At which biaxial strain in the (0001) plane does ZnCdO2 (P3m1) attain a volume per atom of 15.052 Å³, to within 0.030 Å³? This was determined from PBE calculations performed with VASP. Calculations are available only at the following settings: 0, +1.5, +3 and +4.5 %.

At 0 %, the calculation gives 14.635 Å³. It is known that stretching a crystal usually gives it more volume. As the value so far was too low, the search moved to +3 %, where the result was 15.070 Å³. This lies within the tolerance of the target value, and the search therefore stops here. Interpolation between the calculated points places the exact value of 15.052 Å³ near +2.88 %.